This exercise finds the strain along [001] under uniaxial stress giving NiRuSi2 (P2_1) a volume per atom of 11.87 Å³, within 0.01 Å³. All runs are PBEsol calculations in VASP. The choice of settings is limited to -3, -2, -1 and 0 %.

The first run, at 0 %, gives 11.96 Å³. So far the result is too high. We know that stretching a crystal usually gives it more volume. This points to -1 % as the next setting, which gives 11.92 Å³. The last two runs define a line that meets the target near -2.2 %. Running at -2 %, the nearest setting, gives 11.88 Å³. The result lies within the tolerance, and the target of 11.87 Å³ is met after three runs.

Below, the runs described above are listed in the order they were made.

| strain (%) | volume per atom (Å³) |
|---|---|
| 0 | 11.96 |
| -1 | 11.92 |
| -2 | 11.88 |